### Worked example: which biaxial strain in the (100) plane yields the wanted density for Ni3PtSi4 (Pm)

Exercise: find the biaxial strain in the (100) plane for which the density of Ni3PtSi4 (Pm) equals 7.812 g/cm³ to within 0.007 g/cm³. We use PBE, as implemented in CP2K. Runs are possible only at the settings -1.5, -1, -0.5 and 0 %.

We begin at -1 %. The result is 7.769 g/cm³. We have a value that is too low. It is known that stretching a crystal usually lowers its density. That points the search toward -1.5 %. With -1.5 % we obtain 7.810 g/cm³. The value matches the target within the tolerance. The search is complete after two runs.